The question is: what volume per atom brings the band gap of HgTe (zinc blende) to 0.91 eV, to within 0.02 eV? The calculations use PBE0 in the unnamed code. For this question, the set of allowed settings is fixed: 31.223, 31.887, 32.55 and 33.215 Å³.

We start at 32.55 Å³. The result is 0.78 eV. The value is below the target. With only one run we cannot tell which way to move, so we try 31.223 Å³. The result is 0.92 eV. This lies within the tolerance around the target, and the search is complete after two runs.